Calculations with PBE in VASP 6.6.1 are used to find the biaxial strain in the (11-20) plane at which the volume per atom of ZrRuC (P-62m) equals 12.561 Å³ within 0.040 Å³. The available settings are -2.4, -1.2, 0, +1.2 and +2.4 %. No other setting can be run.

A first run at +1.2 % yields 12.936 Å³. It is known that stretching a crystal usually gives it more volume. Because the current value is too high, the next run used 0 % and obtained 12.745 Å³. A linear estimate puts the target at roughly −1.2 %, so the next run is at −1.2 %, the closest setting. It gives 12.569 Å³. That result is within the tolerance, and the search stops after three runs.